# Minimum direct gap of GeSnO4 (Cmmm) tuned by strain along [100] under uniaxial stress

The question was at which strain along [100] under uniaxial stress the minimum direct gap of GeSnO4 (Cmmm) came to 1.20 eV, within 0.01 eV. This was answered by SCAN calculations in GPAW 26.7.0. The crystal structures had been relaxed with PBE before these calculations. Only the settings -0.8, 0, +0.8 and +1.6 % were available for runs.

The series began at 0 %, with a result of 1.15 eV. Since the value was too low and one run gave no direction, the next run was placed at +1.6 %. Result: 1.05 eV.

A straight line through the last two runs reached the target at about −0.80 %. The nearest available setting was −0.8 %, which gave 1.20 eV. The result lay within the tolerance, so the search stopped there.

The full list of runs, in order of execution, is given below.

| strain (%) | minimum direct gap (eV) |
|---|---|
| 0 | 1.15 |
| 1.6 | 1.05 |
| −0.8 | 1.20 |